# Finding the strain along [11-20] under uniaxial stress that gives ScAl2InO6 (P-3m1) a chosen volume per atom

Calculations with SevenNet-0, run in SevenNet, can tell us at which strain along [11-20] under uniaxial stress the volume per atom of ScAl2InO6 (P-3m1) comes to 10.908 Å³, within a tolerance of 0.007 Å³. Only the following settings can be computed: -2, -1, 0, +1 and +2 %.

At 0 %, the starting point, the result is 10.945 Å³. It is known that stretching a crystal usually gives it more volume. Because the result obtained so far is too high, the next run uses −2 %, and it yields 10.867 Å³. A linear estimate from the last two runs puts the target near −0.9 %. The nearest setting we can use is −1 %, and it yields 10.906 Å³. At −1 % the result is 10.906 Å³, which meets the target of 10.908 Å³. The search took three runs.